Among 11 single layers, we look for an effective electron mass of 0.476 mₑ, within 0.010 mₑ. The effective electron mass of each candidate is calculated in turn, with PBEsol in FLEUR. The crystal structures were relaxed beforehand with a different method, PBE.

Earlier calculations provide the band gap for all candidates, listed here.

```
candidate	band gap (eV)
ZrSeS	0.676
Sb2Te3	0.613
ZnCdBr4	3.221
MnCl2	1.723
GaN	2.170
PtS2	1.732
AsI3	2.214
CdF2	3.796
In2SeS	1.453
CdCl2	3.794
ScSnSbTe4	0.604
```

Among single layers, a larger band gap has mostly gone with a larger effective electron mass in earlier results. This tells us where to look first.

We begin with Sb2Te3, which gives 0.091 mₑ.

To bring the result up, we pick a crystal with a larger band gap, namely PtS2 at 1.732 eV. The calculation gives 0.380 mₑ.

Fitting a straight line through the last two points, we aim for a band gap of about 2.104 eV. That leads us to GaN (2.170 eV), which gives 0.229 mₑ.

Here the rule of thumb fails: GaN takes us further from the target. The band gap alone does not decide the result, but we continue. We fell short, so next comes ZnCdBr4, whose band gap of 3.221 eV is larger. Its result is 0.344 mₑ.

The result is below the target, so the next candidate should have a larger band gap. We take CdCl2, whose band gap is 3.794 eV, and get 0.470 mₑ.

This result agrees with 0.476 mₑ within the tolerance, and the search ends with this crystal after five runs.